Dependence of the density of GeBi2Te2Se2 (R-3m) on pressure

This section determines the pressure at which the density of GeBi2Te2Se2 (R-3m) reaches 8.40 g/cm³, within 0.04 g/cm³. The question is answered by calculations with PBEsol in VASP. The set of permitted settings comprises 0, 2, 4 and 6 GPa and nothing beyond these.

A first calculation is carried out at 2 GPa and returns 8.13 g/cm³. It is known that pressure raises the density. As the value at this stage is too low, the search proceeds to 6 GPa, which gives 8.62 g/cm³. A straight line through the last two runs reaches the target at about 4.2 GPa. The nearest available setting is 4 GPa, which gives 8.40 g/cm³. The result is therefore close enough to the target of 8.40 g/cm³, and the search ends after three runs.